Biaxial strain in the (0001) plane as a handle on the mean nearest-neighbour distance of Mn2NiPdSb2 (R3m)

Task: find the biaxial strain in the (0001) plane at which the mean nearest-neighbour distance of Mn2NiPdSb2 (R3m) reaches 2.5462 Å, within 0.0009 Å. Each trial is a PBEsol calculation in VASP 6.6.1. For this exercise, the available settings are limited to -1, 0, +1 and +2 %.

We start at 0 % and obtain 2.5336 Å. So far the result is too low, and it is known that stretching a crystal usually moves its atoms apart. The search therefore continues with +2 % and obtains 2.5460 Å. With this, the result is within the tolerance and we stop after two runs.